Using PET-MAD-S 1.6 in UPET 0.3.1, we vary the biaxial strain in the (100) plane for CuAu2Sn3 (C2/m) until its volume per atom comes to 21.035 Å³, within 0.030 Å³. We can run the calculations at -3.6, -2.4, -1.2 and 0 %, and at no other settings.

We start at 0 % and obtain 21.513 Å³.

Because stretching a crystal usually gives it more volume, a value that is too high calls for -1.2 % next. This run gives 21.267 Å³.

A linear estimate from the last two runs puts the target near -2.3 %. We run at -2.4 %, the closest setting available, and get 21.023 Å³.

That is close enough to the target of 21.035 Å³, and the search stops.

The table below lists every run described above, in the order in which it was made.

| strain (%) | volume per atom (Å³) |
|---|---|
| 0 | 21.513 |
| -1.2 | 21.267 |
| -2.4 | 21.023 |